## The band gap of crystals of space group C2 and a search for a target value

The question here is which of 12 crystals of space group C2 has a band gap of 1.3 eV, within 0.2 eV. The band gap is calculated one candidate at a time with PBEsol in GPAW 26.7.0.

The mean atomic mass of each candidate is already known and is listed in the table below.

```
candidate     mean atomic mass (u)
Cd2Ge2Bi3P                  128.50
Sn2CO6                       38.38
ZrSi3O8                      25.29
Cu4SiCS6                     40.55
Al2In4Sb3As3                 91.94
TiSiO4                       23.32
Mo3SiGe5                     75.45
In2B3N5                      33.21
ZnGa2Te2Se2                  88.28
In2Ag2Te3Se                 113.39
In4NiAuSn4                  118.98
ZrHfTeSeS2                   90.07
```

Among crystals of space group C2, the band gap has mostly been found to decrease as the mean atomic mass becomes higher in earlier results, so this helped decide which candidate to try next. For the first candidate, In2Ag2Te3Se, the calculated band gap is 0.0 eV. Since the result is below the target, a crystal with a lower mean atomic mass is chosen next. This is ZnGa2Te2Se2, whose mean atomic mass is 88.28 u, and it gives 0.8 eV. The last two results give a straight line. The target lies at a mean atomic mass of about 72.59 u. Of the candidates left, Mo3SiGe5 is closest (75.45 u). It gives 0.0 eV. Here the rule of thumb fails, because the result for Mo3SiGe5 moved away from the target. The mean atomic mass alone does not decide the outcome, so the search continues. Since the result is below the target, a crystal with a lower mean atomic mass is chosen next. This is Cu4SiCS6, whose mean atomic mass is 40.55 u, and it gives 0.7 eV. This is too low, so the next candidate has a lower mean atomic mass: ZrSi3O8, with 25.29 u. It gives 5.2 eV. A straight line through the two latest results points to a mean atomic mass near 38.52 u. The remaining candidate closest to this is Sn2CO6 (38.38 u). The calculation yields 1.2 eV. This is within the tolerance of the target, so this crystal is the one that was looked for.